**A search among crystals of space group P2/m for a wanted density of states near the Fermi level**

The question is this. Which of 9 crystals of space group P2/m has a density of states near the Fermi level of 0.09 states/eV per atom, within 0.02 states/eV per atom? The density of states near the Fermi level is calculated for one candidate at a time, with LAK in VASP. Before these calculations, all structures were relaxed with PBEsol. Below, the candidates appear with their known mean atomic mass.

\begin{tabular}{lr}
\hline
candidate & mean atomic mass (u) \\
\hline
CrFeB8 & 19 \\
ZrNb2MoN4 & 54 \\
MnWB8 & 33 \\
FeReS4 & 62 \\
CoNiRu2 & 80 \\
HfNb2MoN4 & 65 \\
Ni3AuSn4 & 106 \\
CoNi2Cu & 60 \\
TiNb2MoN4 & 48 \\
\hline
\end{tabular}

The choice is guided by a trend. For crystals of space group P2/m, those with a higher mean atomic mass mostly show a higher density of states near the Fermi level.

The starting candidate is Ni3AuSn4. The value obtained is 0.46 states/eV per atom. This is too high. The next candidate should have a lower mean atomic mass. We take HfNb2MoN4, with a mean atomic mass of 65 u. It gives 0.24 states/eV per atom. A straight line through the two latest results suggests a mean atomic mass of about 37 u. Since MnWB8 lies nearest, at 33 u, it is calculated next. The value is 0.10 states/eV per atom. This crystal meets the requirement, and the search ends.